# Matching a wanted Debye temperature within crystals that contain tellurium

We look for a crystal with a Debye temperature of 328 K, give or take 6 K, among 16 crystals that contain tellurium. Each candidate is calculated in turn with PBEsol in VASP 6.6.1.

For every candidate we already know the mean atomic mass, as listed below.

| candidate | structure | mean atomic mass (u) |
|---|---|---|
| YTlTe2 | R-3m | 137.12 |
| Sr2TeSe | P4/mmm | 95.45 |
| SrMgTe2 | R-3m | 91.78 |
| Ge2TeSe | R3m | 87.96 |
| PdPtTe2 | P-3m1 | 139.18 |
| MgZn2Te3 | P3m1 | 89.64 |
| FeTe2 | Pa-3 | 103.68 |
| ZnTe | P6_222 | 96.49 |
| InTe | I4/mcm | 121.21 |
| Zn2TeS | P-4m2 | 72.60 |
| AlInTe2 | Pnma | 99.25 |
| Cd4TeSeS2 | Amm2 | 90.04 |
| Ge4Te3Se | Pm-3m | 94.04 |
| CaPdTe | I4_1md | 91.37 |
| AlAgTe2 | P3m1 | 97.51 |
| Sc2TeS2 | Immm | 56.33 |

In crystals that contain tellurium, as earlier results show, the Debye temperature mostly decreases as the mean atomic mass becomes higher. This served as our guide in the search. Our first candidate, Ge4Te3Se, gives a Debye temperature of 301 K. Since the value is too low, the next choice is Ge2TeSe, with a lower mean atomic mass of 87.96 u. Its result is 263 K. Here the result for Ge2TeSe went against the trend in mean atomic mass, moving away from the target. We take this into account and continue. To bring the value up, we take Zn2TeS, which has a lower mean atomic mass (72.60 u). This gives 271 K. The result is below the target. We therefore pick Sc2TeS2, whose mean atomic mass is lower at 56.33 u, and obtain 329 K. Since this crystal meets the target, we stop here.